At what biaxial strain in the (0001) plane does the band gap of Ge4PbTe2Se3 (R3m) reach 0.82 eV, within 0.02 eV? We answer this with r2SCAN calculations in VASP. Only a fixed set of settings can be run: -1.2, 0, +1.2 and +2.4 %.

Our first setting is 0 %. It gives 0.61 eV. That is too low. One run does not tell us which way to go, so we try a second setting, +1.2 %. It gives 0.75 eV. The last step helped but did not reach the target. We go further, to +2.4 %. It gives 0.81 eV. That is within the tolerance, so the search stops here.